In search of the right share of Zn replaced by Cd: the density of ZnS (zinc blende)

At which share of Zn replaced by Cd does the density of ZnS (zinc blende) come to 4.561 g/cm³, within 0.030 g/cm³? I tried to answer this with r2SCAN+D4 calculations in the unnamed plane-wave code. I could only run the calculations at 0, 25, 50, 75 and 100 %, so the answer has to come from those settings.

At 25 %, the result is 4.383 g/cm³. The result is too low, and I do not yet know which way to turn. At 0 %, I get 4.182 g/cm³. Drawing a straight line through the last two results, I expect the target near 47 %. I ran the closest available setting, 50 %, and got 4.552 g/cm³. This is within the tolerance, so the search is over.